Screening of crystals of space group Cmcm that contain oxygen for a specified maximum zone-centre phonon frequency without LO shift

To determine which of 10 crystals of space group Cmcm that contain oxygen has a maximum zone-centre phonon frequency without LO shift of 897 cm⁻¹ (tolerance 10 cm⁻¹), successive PET-OMat-S calculations were performed in UPET 0.3.1, one candidate at a time.

Values of bulk modulus for each candidate, taken from earlier calculations, are listed below.

| candidate | bulk modulus (GPa) |
|---|---|
| NaVZnO4 | 72.8 |
| BaCoSeO | 47.0 |
| TaSbO5 | 102.1 |
| BaCdSeO | 44.6 |
| Li2FeO4 | 51.0 |
| NiMoO4 | 65.0 |
| NaMgVO4 | 82.3 |
| FeAsO4 | 84.6 |
| BaNiSeO | 47.0 |
| MgCdCuO3 | 107.5 |

For crystals of space group Cmcm that contain oxygen, previous calculations indicate that those with a higher bulk modulus mostly also have a higher maximum zone-centre phonon frequency without LO shift, and the next candidate was chosen on this basis.

The initial candidate was NiMoO4, whose maximum zone-centre phonon frequency without LO shift came out at 879 cm⁻¹.

Since the value was too low, NaVZnO4 was calculated next, its bulk modulus of 72.8 GPa being higher. The result was 868 cm⁻¹.

The calculation for NaVZnO4 moved the result in the wrong direction, showing that other factors besides the bulk modulus play a part. The search went on. To raise the value, a candidate with a higher bulk modulus was selected. NaMgVO4, with 82.3 GPa, gave 899 cm⁻¹.

This crystal thus satisfies the target of 897 cm⁻¹ and concludes the search.